### Searching crystals of space group P4/nmm for a chosen density

Among 12 crystals of space group P4/nmm, we search for one whose density equals 10.1 g/cm³ to within 0.2 g/cm³. Each candidate is calculated in turn with r2SCAN+SOC in the unnamed plane-wave code. The table below lists the mean atomic mass of each candidate, which is already known.

| candidate | mean atomic mass (u) |
|---|---|
| TiAg | 78 |
| HfAg | 143 |
| Cu2Sb | 83 |
| ZrAg | 100 |
| TaSiSb | 110 |
| MoSiAs | 66 |
| Lu2BiN | 143 |
| SrCuTeF | 74 |
| TaSiAs | 95 |
| RuWN | 100 |
| LaPdBiSb | 144 |
| TaVGe | 102 |

Among crystals of space group P4/nmm, a higher mean atomic mass has mostly gone together with a higher density in earlier results, and the search makes use of this.

1. The first candidate is TiAg, and its density comes out as 7.6 g/cm³.
2. Being below the target, this result leads us to TaSiSb, which has a higher mean atomic mass of 110 u. The calculation returns 10.1 g/cm³.

This crystal is therefore the one being looked for, and the search stops.